The aim is to find which of 14 crystals of space group P-3m1 has a mean nearest-neighbour distance of 2.436 Å, to within 0.030 Å. The mean nearest-neighbour distance is calculated with rev-vdW-DF2 in VASP 6.6.1, one candidate at a time. The table below gives the known mean atomic mass of each candidate.

```
candidate    mean atomic mass (u)
BeSe                         44.0
Pt2SeS3                      94.2
Ga2Cd2O5                     49.4
In2GeBi2Se7                 106.1
GaInSe2                      85.6
Ga2FeS4                      46.2
Zr2HfS6                      61.5
Zr3Te2Se4                    93.9
ZrSeS                        67.4
TiMoSe4                      76.6
HfVS4                        59.6
PtH2O2                       45.8
GeSb4Te7                    121.1
HfSnS4                       70.9
```

Among crystals of space group P-3m1, a higher mean atomic mass has mostly gone with a larger mean nearest-neighbour distance in earlier results, and the choice of candidates is guided by this.

Beginning with Zr2HfS6, the result is 2.540 Å.

This is too high, so the next candidate has a lower mean atomic mass: HfVS4, with 59.6 u. It gives 2.458 Å.

This is the crystal sought, as its value is close enough to 2.436 Å.